Calculations with LDA in CP2K are used to search 11 crystals of three elements for one whose minimum direct gap comes to 0.6 eV, allowing a deviation of 0.1 eV, with one candidate calculated at a time. Earlier calculations have already provided the mean nearest-neighbour distance for every candidate, and these values are collected below.

| candidate | structure | mean nearest-neighbour distance (Å) |
|---|---|---|
| Mo2TeS3 | P3m1 | 2.446 |
| AlIn3N4 | Pc | 2.005 |
| MgSiAs2 | I-42d | 2.409 |
| GaInSe2 | P-3m1 | 2.538 |
| Al2SeS | P2_1/m | 2.374 |
| Si7SnC8 | Cm | 1.877 |
| Si3SnO8 | P3m1 | 1.619 |
| Si3SnC4 | P3m1 | 1.889 |
| Zn3Cd2Se5 | R3m | 2.458 |
| Cs2HgF4 | I4/mmm | 2.412 |
| ZrGe3O8 | C2/m | 1.891 |

Earlier results for crystals of three elements show that those with a larger mean nearest-neighbour distance mostly have a smaller minimum direct gap, and this trend guides the choice of candidates.

The first candidate is Si7SnC8, and its minimum direct gap is calculated to be 1.8 eV. With the value too high, the next choice is Al2SeS, which has a larger mean nearest-neighbour distance of 2.374 Å and gives 1.6 eV. The result lies above the target, so the next candidate should have a larger mean nearest-neighbour distance. This is GaInSe2, whose mean nearest-neighbour distance is 2.538 Å, and it yields 0.3 eV. A linear estimate based on the last two results suggests a mean nearest-neighbour distance of about 2.500 Å. Of the remaining crystals, Zn3Cd2Se5 (2.458 Å) lies nearest to this, and its result is 0.6 eV. This is accordingly the crystal that the search set out to find.